Searching among crystals of four elements for a chosen formation energy

Here the search runs over 10 crystals of four elements: the aim is a formation energy of -2.39 eV/atom, within 0.10 eV/atom, and each candidate is calculated on its own with MACE-MPA-0 in MACE.

Here are the candidates alongside their volume per atom, as found in earlier calculations.

```
candidate     structure  volume per atom (Å³)
MgZnAl4O8         F-43m                 9.734
NiPd5SiGe2           Pm                14.854
ScAl2GaO6         P-3m1                10.258
La2InRuO6          I4/m                13.428
CaZrAl2O6        P4/mmm                10.000
Sc4Ga2Ge3O15         Cc                12.545
Hf2Ti3NbC6         C2/m                11.225
Ta2V2WC5           R-3m                10.181
Re3MoSb2S4           Pm                18.766
CeTi2Ga2Sb         P4mm                21.384
```

For crystals of four elements, past results indicate that the volume per atom and the formation energy tend to rise together. A larger volume per atom therefore points to a higher formation energy, which informs the next choice.

Beginning with Re3MoSb2S4, we obtain a formation energy of -0.26 eV/atom.

Since the value is above the target, a crystal with a smaller volume per atom comes next. Sc4Ga2Ge3O15, whose volume per atom is 12.545 Å³, yields -2.64 eV/atom.

From the last two results, the linear estimate is a volume per atom of about 13.198 Å³. La2InRuO6 comes nearest among those not yet tried, with 13.428 Å³, and gives -2.38 eV/atom.

This is the crystal being sought, so the search ends here.